Goal: among 14 crystals that contain cadmium, find one with a bulk modulus of 73.3 GPa within 3.0 GPa. Each candidate is calculated in turn with PBEsol using VASP 6.6.1. Listed below is the formation energy for each candidate, taken from earlier calculations.

| candidate | structure | formation energy (eV/atom) |
|---|---|---|
| MgZn4CdO6 | P3m1 | -1.592 |
| Be3Cd3SeS5 | P3m1 | -0.700 |
| CaMg2ZnCd2Se6 | Cm | -0.964 |
| CdCS3 | R-3c | 0.012 |
| CaMg2CdO4 | Cm | -2.275 |
| ZnCdTe2 | R3m | -0.371 |
| Mg2ZnCdSe4 | Pm | -0.899 |
| Cd3HgTe2Se2 | P3m1 | -0.379 |
| RbCdP | P4/nmm | -0.338 |
| Zn2CdTe2Se | I-4m2 | -0.443 |
| MgZnCd2O4 | R3m | -1.508 |
| Mg2ZnCdS3O | Pm | -1.261 |
| ZnCd3O4 | Pm-3m | -1.082 |
| Cd3Se2S | P-3m1 | -0.482 |

The choice is guided by earlier results for crystals that contain cadmium: where the formation energy is higher, the bulk modulus is mostly lower. First up: Zn2CdTe2Se, with a bulk modulus of 51.0 GPa. Below target, so the search moves to a lower formation energy: Mg2ZnCdSe4 at -0.899 eV/atom gives 52.4 GPa. That is too low, so a crystal with a lower formation energy is next: Mg2ZnCdS3O, whose formation energy is -1.261 eV/atom. It gives 72.7 GPa. With a result matching 73.3 GPa, this crystal is the one looked for. It took three runs.